# Minimum direct gap of GaP (wurtzite) as a function of thickness of a film with (11-20) faces

Runs in VASP 6.6.1 with PBEsol are used to find the thickness of a film with (11-20) faces at which the minimum direct gap of GaP (wurtzite) comes to 1.82 eV, to within 0.02 eV. Runs are possible only at 3.8, 7.7, 11.5 and 15.3 Å.

At 11.5 Å, the first calculation gives 1.68 eV. That is too low, and one run does not show which way to go. A second run at 3.8 Å gives 1.95 eV. With the target between the results at 3.8 Å and 11.5 Å, the run at 7.7 Å comes next and gives 1.82 eV. The result is within the tolerance. The search is complete after three runs.